**Which of the crystals of two elements has the wanted elastic constant C33?**

Our aim was to find a candidate among 8 crystals of two elements with an elastic constant C33 within 2 GPa of 8 GPa. The calculations were done one crystal at a time in the unnamed code with r2SCAN+D3(BJ).

Earlier calculations give us the formation energy of each candidate, listed in the following table.

```
candidate  structure  formation energy (eV/atom)
NbS2        P6_3/mmc                     −1.2786
MoS2        P6_3/mmc                     −1.0667
GaSe             R3m                     −0.6826
WSe2        P6_3/mmc                     −0.6178
PtS2       CdI2 type                     −0.5236
Se2C          rutile                      0.6796
CS2           rutile                      0.2062
CO2           rutile                     −1.3993
```

Earlier results for crystals of two elements show that those with a higher formation energy mostly have a lower elastic constant C33. We used this to guide which candidate to try. For GaSe, our first candidate, we get an elastic constant C33 of 32 GPa. This is higher than we want, so we went to CS2, whose formation energy of 0.2062 eV/atom is higher. We get 9 GPa. Since this is within the tolerance of the target, we can stop here.